For Co3RuSi8 (C2/m), the lattice parameter a is to reach 12.7123 Å, within 0.0070 Å. The pressure needed for this is found with PBE calculations in CP2K 2026.2. Values can be obtained at 0, 1.5, 3, 4.5 and 6 GPa, but not in between.

The first run, at 0 GPa, gives 12.7462 Å. The result so far is too high. Since pressure usually shortens the lattice parameters, the next setting is 1.5 GPa. It gives 12.7081 Å. This lies close enough to the target of 12.7123 Å. The search stops after two runs. Between the runs, an interpolation gives 1.33 GPa as the setting for exactly 12.7123 Å.